The aim is to find, among 9 crystals of space group P-4m2 that contain phosphorus, one whose band gap equals 0.57 eV within 0.06 eV. Candidates are calculated one at a time with LDA (VWN), using FLEUR. Prior to these calculations, the structures were relaxed with PBEsol.

The table below gives the known mean atomic mass for every candidate.

| candidate | mean atomic mass (u) |
|---|---|
| GaAlP2 | 39.66 |
| GaInP2 | 61.62 |
| AlInP2 | 50.94 |
| In2SbP | 95.59 |
| In2AsP | 83.88 |
| In4Sb3P | 106.94 |
| GaBP2 | 35.62 |
| Al2SbP | 51.67 |
| AlBP2 | 24.93 |

For crystals of space group P-4m2 that contain phosphorus, earlier results indicate that the band gap is mostly smaller where the mean atomic mass is higher. This trend guides the search. As the first candidate, AlInP2 has a band gap of 1.49 eV. Being above the target, the result calls for a higher mean atomic mass. The next candidate, In2SbP at 95.59 u, gives 0.00 eV. A straight line through the last two results puts the target at a mean atomic mass of about 78.51 u. Of the remaining candidates, In2AsP comes nearest (83.88 u), and it gives 0.00 eV. This is below the target, so a crystal with a lower mean atomic mass is next: Al2SbP, with 51.67 u. It gives 0.54 eV. This crystal meets the target, and no further candidates are examined.